This search looks for the biaxial strain in the (0001) plane that brings the volume per atom of BN (P6_3/mmc) to 9.13 Å³, with a tolerance of 0.02 Å³, using rev-vdW-DF2 calculations run in Quantum ESPRESSO. Only the settings -0.75, 0, +0.75 and +1.5 % were available for the runs.

Starting at -0.75 %, we obtain 8.85 Å³. Because stretching a crystal usually gives it more volume, a result that is too low tells us which side of the range to try next. We therefore choose +0.75 % and obtain 9.14 Å³.

Since this matches the target of 9.13 Å³ within the tolerance, no further runs are needed. Between the runs, the interpolated setting for exactly 9.13 Å³ is about +0.698 %.